I looked for the share of Sb replaced by As at which Al3GaIn2Sb6 (Cm) has a lattice parameter b of 4.39 Å, within 0.02 Å. The runs used r2SCAN in VASP. We can only run it at 0, 16.7, 66.7, 83.3 and 100 %.

At 83.3 %, the result was 4.17 Å. That is too low. One run doesn't tell which way to go, so I ran a second one at 66.7 %. It gave 4.23 Å.

A straight line through the last two runs reaches the target at about 22 %. The nearest available setting is 16.7 %. It gave 4.40 Å. This lies within the tolerance of the target. The search took three runs.